Calculations with PBE in CP2K determine the minimum direct gap of 8 crystals that contain antimony, one at a time, until one comes to 2.1 eV, within 0.1 eV. Structures used here come from an earlier relaxation with PBEsol. Below, each candidate is listed with its known mean atomic mass.

| candidate | structure | mean atomic mass (u) |
|---|---|---|
| Al6SbAs3P2 | P31m | 47.5 |
| B3SbAs2 | P3m1 | 50.7 |
| K2BiSbTe4 | C2/m | 114.9 |
| Al2In3SbAs4 | Cm | 82.0 |
| Al4GaInSb6 | P3m1 | 85.3 |
| Al2InSb3 | Cm | 89.0 |
| Na3Sb | P6_3/mmc | 47.7 |
| Li2TaSbO6 | R-3 | 41.3 |

Earlier results for crystals that contain antimony show that those with a higher mean atomic mass mostly have a smaller minimum direct gap. This trend guided the choice of candidates. The first candidate is Li2TaSbO6, with a minimum direct gap of 3.4 eV. The target lies below this value, so Al2In3SbAs4, at a higher mean atomic mass of 82.0 u, is calculated next: 0.4 eV. The last two results, joined by a straight line, point to a mean atomic mass of about 58.9 u. B3SbAs2, at 50.7 u, is the closest left and gives 1.6 eV. Too low, so the search moves to a lower mean atomic mass. Al6SbAs3P2, with 47.5 u, gives 1.8 eV. The results so far and the rule guiding the search place the wanted crystal at a mean atomic mass between 41.3 u and 47.5 u. No untried candidate falls in this range. The closest result was that of Al6SbAs3P2, at 1.8 eV.